Search over share of Al replaced by Pd for a target density of Al8Co (I4/mmm)

Goal: the share of Al replaced by Pd at which the density of Al8Co (I4/mmm) reaches 7.769 g/cm³, within 0.400 g/cm³. Calculations use r2SCAN in the unnamed code. The available settings are 0, 37.5, 50, 75 and 100 %. No others can be run.

The first run is at 37.5 %. It gives 6.760 g/cm³. Below target. With one point the trend is unknown, so 50 % is tried next. Result: 7.860 g/cm³. This is within the tolerance. The search ends here.